Using r2SCAN in VASP, the biaxial strain in the (001) plane was adjusted from run to run to bring the density of Sr2ZrSnO6 (I4/m) to 5.791 g/cm³, within 0.009 g/cm³. The available settings are limited to -0.75, 0, +0.75 and +1.5 %.

Run 1 is at 0 % and gives 5.855 g/cm³.

The value so far is too high. Since stretching a crystal usually lowers its density, the next run used +0.75 %, which gave 5.793 g/cm³. That lies close enough to 5.791 g/cm³, and the search stops after two runs.